**Adjusting share of Li replaced by Na to reach a set mean nearest-neighbour distance for Li2TaNbO6 (Amm2)**

Search over the share of Li replaced by Na for Li2TaNbO6 (Amm2), target mean nearest-neighbour distance 1.930 Å, tolerance 0.003 Å. Method PBE, program VASP 6.6.1. Available settings for the runs: 0, 25, 50, 75 and 100 %. No other values can be run.

First run at 75 %: 1.952 Å. Above target. To find the direction, a second run at 25 %: 1.915 Å. The last two runs, joined by a straight line, put the target near 45 %. At 50 %, the nearest setting, the result is 1.931 Å. The target was 1.930 Å, and this result is within tolerance. Done.